**On the biaxial strain in the (001) plane required for a prescribed band gap of CaF2 (fluorite)**

For CaF2 (fluorite), the biaxial strain in the (001) plane is sought that yields a band gap of 10.63 eV, with a tolerance of 0.02 eV. Answers are obtained from G0W0@PBE calculations carried out with VASP. The crystal structures entering these calculations had been optimized with PBEsol. The set of settings at which runs were possible comprises -2.4, -1.2, 0, +1.2 and +2.4 % and no others.

At +1.2 %, the first result is 10.44 eV. This value is too low, and since a single run does not indicate the direction of change, a second run is made at -1.2 %. It gives 10.68 eV. Since the target is bracketed by the runs at -1.2 % and +1.2 %, an intermediate setting, 0 %, is chosen. It yields 10.62 eV. This value lies within the tolerance, and the search therefore ends after three runs.